## Tuning the mean nearest-neighbour distance of In4Cu4Se7S (Imm2) through the strain along [010] under uniaxial stress

At which strain along [010] under uniaxial stress does the mean nearest-neighbour distance of In4Cu4Se7S (Imm2) come to 2.4053 Å, within 0.0005 Å? This question is answered here with SG4 calculations in VASP. Only the settings -3.6, -2.4, -1.2 and 0 % were available for the runs.

Starting at 0 %, the calculation returns 2.4089 Å.

It is known that stretching a crystal usually moves its atoms apart. As the current value was too high, this pointed towards -2.4 %, and that run returned 2.4022 Å.

According to a straight line through the last two points, the target lies at about -1.3 %. The nearest setting that can be used is -1.2 %, which gives 2.4054 Å.

Since this result lies within the tolerance, the search was complete after three runs.